## Crystals that contain zirconium with a prescribed shear modulus

Which of the 8 crystals that contain zirconium has a shear modulus of 14 GPa, within 3 GPa, is found by calculating candidates in turn with SevenNet-0 in SevenNet 0.13.0.

From earlier calculations, the formation energy of every candidate is known. The values are:

```
candidate,formation energy (eV/atom)
ZrW2MoN4 (P2/m),-0.5976
Zr3Ga (Cu3Au type),-0.3200
ZrSi3Ge2N8 (C2),-0.6835
ZrNi2Sb (P6_3/mmc),-0.5701
Zr3Hf2NbZn6 (Cmm2),-0.1536
BaZrAl2O6 (P4/mmm),-2.8680
ZrTiVN3 (P-3m1),-1.4189
Zr6TiTe2 (P-62m),-0.4243
```

The choice is guided by earlier results for crystals that contain zirconium: in these, a higher formation energy mostly comes with a lower shear modulus. The first candidate is ZrW2MoN4. Its shear modulus comes out at 117 GPa. Too high. Next is a crystal with a higher formation energy, namely Zr3Hf2NbZn6 (-0.1536 eV/atom), which gives 13 GPa. The tolerance is met, and the search ends with this crystal.